Control of lattice parameter a in ZrZnIr4 (F-43m) by pressure

Using MACE-MPA-0 in MACE 0.3.16, runs at several settings of the pressure are made until the lattice parameter a of ZrZnIr4 (F-43m) lies within 0.0030 Å of 7.3138 Å. Calculations are available only at 0, 1.5, 3, 4.5 and 6 GPa.

A first calculation at 0 GPa gives 7.3316 Å. Given that pressure usually shortens the lattice parameters and that the present value is too high, the next run uses 1.5 GPa. Its result is 7.3153 Å. The result lies within the tolerance, so the search stops here.